The aim of this search is to identify, among 8 films that contain caesium, one whose surface energy equals 0.19 J/m² to within 0.01 J/m². Each candidate was calculated individually with MACE 0.3.16 at the MACE-MPA-0+D3(BJ) level.

The mean nearest-neighbour distance of each candidate, as known from earlier calculations, is listed in the table below.

| candidate | crystal structure | film | mean nearest-neighbour distance (Å) |
|---|---|---|---|
| CsICl2(10-10) | R-3m | 7.2 Å | 2.8059 |
| CsCSN(100) | Pnma | 11.9 Å | 1.7772 |
| Cs3I2Br(100) | Cmmm | 6.3 Å | 3.7752 |
| CsNiCl3(11-20) | P6_3/mmc | 10.6 Å | 2.5992 |
| Cs2CdF4(001) | I4/mmm | 14.9 Å | 2.4877 |
| Cs2ScCoBr6(10-10) | P-3m1 | 13.1 Å | 2.8503 |
| Cs2Pt3Se2S2(110) | Fmm2 | 8.4 Å | 2.6196 |
| CsTlICl(110) | P4mm | 17.1 Å | 3.1915 |

Previous results for films that contain caesium show a general tendency for the surface energy to be lower when the mean nearest-neighbour distance is larger, and candidates were chosen with this in mind.

We began with CsNiCl3(11-20), obtaining a surface energy of 0.34 J/m².

As the result exceeds the target, we turned to Cs2ScCoBr6(10-10), whose mean nearest-neighbour distance is larger (2.8503 Å). The calculated value is 0.19 J/m².

The search thus ends with this crystal, whose value agrees with the target of 0.19 J/m² within the tolerance.